**Determination of the biaxial strain in the (001) plane that yields a target density in Si7Sn9 (Cm)**

The target is a density of 4.750 g/cm³ for Si7Sn9 (Cm), within 0.006 g/cm³. The corresponding biaxial strain in the (001) plane is located by a sequence of MACE-MPA-0+D3(BJ) calculations in MACE. Runs can be performed at 0, +1.2, +2.4 and +3.6 % and at no other settings.

Starting at 0 %, the calculation returns 4.790 g/cm³. The current value is too high. It is known that stretching a crystal usually lowers its density. The search therefore moves to +2.4 %, which yields 4.707 g/cm³.

The straight line through the two most recent results meets the target at roughly +1.2 %. At +1.2 %, the nearest setting that can be used, the calculation gives 4.748 g/cm³. This value meets the target of 4.750 g/cm³ within the tolerance, and no further run is needed.